A crystal with an electron affinity of 4.4 eV, to within 0.1 eV, is to be found among 11 films with (001) faces that contain oxygen. Each candidate is calculated in turn with LDA in VASP 6.6.1. The geometries were taken from an earlier relaxation with r2SCAN.

Values of the band gap from earlier calculations are given below for all candidates.

| candidate | crystal structure | film | band gap (eV) |
|---|---|---|---|
| GeO2(001) | P4_12_12 | 12.6 Å | 2.102 |
| HfO2(001) | P2_1/c | 7.9 Å | 4.083 |
| TaInO4(001) | P2/c | 10.4 Å | 2.687 |
| Al4GeO8(001) | C2/m | 15.1 Å | 2.110 |
| AuO(001) | C2/c | 5.1 Å | 0.172 |
| Ge2SnO6(001) | C2/c | 7.9 Å | 0.996 |
| ThGeO4(001) | I4_1/a | 14.3 Å | 3.776 |
| Hf2N2O(001) | C2/c | 7.2 Å | 2.965 |
| NaBrO3(001) | P2_13 | 13.3 Å | 4.431 |
| BaWO4(001) | I4_1/a | 12.5 Å | 4.428 |
| BiPO4(001) | Cmcm | 14.4 Å | 3.728 |

Among films with (001) faces that contain oxygen, a larger band gap has mostly been found together with a smaller electron affinity in earlier results, and the selection was guided accordingly. For the first candidate, ThGeO4(001), a value of 3.3 eV is found. With the result too low, TaInO4(001) is taken next, as its band gap of 2.687 eV is smaller. It gives 4.4 eV. The target of 4.4 eV is matched within the tolerance by this crystal, and the search was closed after two runs.